# Ti (hcp): the shear strain between [11-20] and [1-100] that gives the wanted mean nearest-neighbour distance

Calculations with PBEsol in the unnamed code are used to find the shear strain between [11-20] and [1-100] at which Ti (hcp) has a mean nearest-neighbour distance of 2.8383 Å, to within 0.0010 Å. Calculations are available for 0, +1.5, +3 and +4.5 % only.

The first calculation, at +4.5 %, results in 2.8192 Å. A value that is too low was obtained in the first run, which used the extreme setting. Only one side is therefore left, and +1.5 % is run next, giving 2.8342 Å.

A linear estimate from the last two runs places the target at about +0.7 %, so the nearest available setting, 0 %, is used. It gives 2.8411 Å. The results for the neighbouring settings 0 % and +1.5 % bracket the target of 2.8383 Å, and no setting in between is available. Neither is within the tolerance. 0 % is closest, with 2.8411 Å. By linear interpolation the target corresponds to about +0.6 %.